Calculations at the rev-vdW-DF2 level in VASP are used here to find at which pressure the band gap of NbCl3O (P4_2/mnm) equals 2.253 eV, within 0.009 eV. The available settings are 0, 1.5, 3 and 4.5 GPa, and runs at settings in between are not possible.

At 0 GPa, the first result is 2.382 eV. Starting from an end setting gave a result that is too high. The search therefore proceeds in the one direction left open, to 1.5 GPa, where the result is 2.308 eV. Following a linear estimate from the last two results, the target lies near 2.6 GPa, so the next run is at 3 GPa. It gives 2.251 eV. Here the result falls within the tolerance around the target 2.253 eV, and the search ends.